Which of 11 crystals of three elements has a minimum direct gap of 4.27 eV, within 0.20 eV? The minimum direct gap is calculated with HSE06@PBE in GPAW 26.7.0, one candidate at a time. The structures used here had earlier been relaxed with PBE.

The mean atomic mass of each candidate is already known:

| candidate | structure | mean atomic mass (u) |
|---|---|---|
| MgZn3O4 | Pm | 35.56 |
| Y3AlO6 | Cm | 38.97 |
| NaGaF4 | I-4m2 | 28.12 |
| ZnCd3Te4 | P3m1 | 114.13 |
| Zn5CdO6 | Cm | 44.61 |
| BaLiF3 | cubic perovskite | 40.25 |
| ZnCdSe2 | I-42d | 83.93 |
| Tl2IBr | P4/mmm | 153.89 |
| Y2Si2O7 | P2_1/m | 31.45 |
| YAl3O6 | R3 | 26.58 |
| AuHO2 | Pmn2_1 | 57.49 |

Among crystals of three elements, a higher mean atomic mass mostly goes with a smaller minimum direct gap, according to earlier results. The choice of candidate follows this.

1. Calculated first, BaLiF3 gives a minimum direct gap of 8.80 eV.
2. The result is too high. Next is ZnCd3Te4, whose mean atomic mass is higher at 114.13 u, and it gives 1.32 eV.
3. A straight line through the last two results puts the target at a mean atomic mass of about 84.99 u. Of those left, ZnCdSe2 comes nearest (83.93 u), and it gives 1.60 eV.
4. Since the value is too low, Zn5CdO6 follows, with its lower mean atomic mass of 44.61 u. The result is 2.05 eV.

The results and the rule behind the search point to a mean atomic mass between 40.25 u and 44.61 u, and none of the untried candidates lies within that range. Of the crystals computed in four runs, Zn5CdO6 came closest, at 2.05 eV.